Finding a crystal with a chosen mean nearest-neighbour distance among crystals that contain molybdenum

Among 11 crystals that contain molybdenum, one with a mean nearest-neighbour distance of 2.7365 Å is wanted. Results within 0.0300 Å count as a match. The mean nearest-neighbour distance comes from LAK calculations in VASP, done for one candidate after another.

For all candidates, the mean atomic mass is already available. The following table lists it.

```
candidate  structure  mean atomic mass (u)
MoGe           P2_13                 84.29
MoC        NiAs type                 53.98
WMoO6          Fm-3m                 46.97
W3MoO12       P4/mmm                 52.47
W2MoSi5Ge         Cm                 75.19
MoN          WC type                 54.98
Mo2C           P-31m                 67.97
MoAs       NiAs type                 85.44
W3MoN4         P-6m2                 87.94
MoSiC2         P-4m2                 37.01
TiTa2Mo3      P4/mmm                116.27
```

We use a trend to guide the search. For crystals that contain molybdenum, earlier results link a higher mean atomic mass to a larger mean nearest-neighbour distance in most cases.

The first crystal to be calculated is Mo2C. It gives 2.1240 Å. Since the value is too low, the search moves to a higher mean atomic mass. The next candidate is TiTa2Mo3, with 116.27 u. It gives 2.8073 Å. The last result is above the target. So I looked for a lower mean atomic mass. W3MoN4 has a mean atomic mass of 87.94 u and gives 2.1992 Å. After three runs, no matching crystal was found. The search rule and the earlier results set the expected mean atomic mass between 87.94 u and 116.27 u. However, no untried candidate has a mean atomic mass in this interval. The nearest result belongs to TiTa2Mo3, with a value of 2.8073 Å.